# The pressure at which ZrTi (CsCl type) reaches a given density of states near the Fermi level

This part of the data set asks at which pressure the density of states near the Fermi level of ZrTi (CsCl type) reaches 1.83 states/eV per atom, within 0.02 states/eV per atom. The answer comes from calculations with PBEsol in SIESTA. Within this data set, results can only be looked up at 0, 5, 10 and 15 GPa.

The first setting tried is 0 GPa, and the result is 2.02 states/eV per atom. The first run used a setting at one end of the available range, and its value came out too high. Only settings on one side of it remain, so the next run uses 10 GPa. It gives 1.69 states/eV per atom. Drawing a straight line through the last two results puts the target near 5.8 GPa. The closest setting that can be used is 5 GPa, and it gives 1.84 states/eV per atom. This meets the target of 1.83 states/eV per atom within the tolerance. The search took three runs in total.

Below, the runs described in this section are gathered in one table, kept in the order in which they were made.

```
pressure (GPa)  DOS within 0.2 eV of the Fermi level (states/eV per atom)
0                                                                    2.02
10                                                                   1.69
5                                                                    1.84
```